Searching films that contain yttrium for a target ionisation energy

Here the task is to find, among 14 films that contain yttrium, a crystal with an ionisation energy of 6.281 eV, within 0.200 eV. The ionisation energy is calculated in GPAW with HSE06@PBE, candidate by candidate. Relaxation of the crystal structures had been done with PBEsol before the present calculations.

Earlier calculations give the band gap of each candidate, as listed below.

```
candidate        crystal structure                    film  band gap (eV)
Y2O3(0001)                    R-3c                  10.0 Å           3.80
Y2Si2O7(010)                P2_1/c                   5.4 Å           5.48
YNbSN2(11-20)                P-6m2                   3.6 Å           2.54
Y2AlGaN4(010)                   Cm                   8.7 Å           2.43
Y2SO2(11-20)                 P-3m1                   3.8 Å           3.86
KYF4(11-20)                   R-3m                   5.9 Å           8.37
YN(001)                  rock salt                  12.1 Å           1.30
Y2AlInN4(11-20)               P3m1                   5.4 Å           1.91
YGa2InN4(010)                    –  12 Å, Y at the surface           1.66
YAl2N3(110)                 Cmc2_1                  10.0 Å           3.07
LiYS2(11-20)                  R-3m                   3.9 Å           4.19
YTaO4(100)                    P2_1                  10.2 Å           4.85
Ba2YNbO6(110)                Fm-3m                  11.9 Å           3.96
LaLuY2O6(010)                    –  8 Å, Lu at the surface           4.09
```

The choice of candidates rests on earlier results for films that contain yttrium: in these, a larger band gap usually comes with a higher ionisation energy.

The search starts with YN(001), which gives 3.934 eV.

This is too low, so a crystal with a larger band gap comes next: Y2O3(0001), with a band gap of 3.80 eV. It gives 4.785 eV.

The last two results, joined by a straight line, point to a band gap of about 8.19 eV. The next candidate is KYF4(11-20), whose band gap of 8.37 eV comes closest, and it gives 9.646 eV.

A linear estimate from the last two results places the target near a band gap of 5.21 eV. The closest remaining candidate is Y2Si2O7(010), at 5.48 eV, which yields 7.593 eV.

A straight line through the last two results suggests a band gap near 3.63 eV. Y2SO2(11-20), at 3.86 eV, is the nearest remaining candidate and yields 5.717 eV.

A straight line through the last two results puts the target at a band gap of about 4.35 eV. Among the crystals left, LiYS2(11-20) comes nearest, with 4.19 eV, and it gives 6.341 eV.

This crystal is therefore the one sought, and the search ends.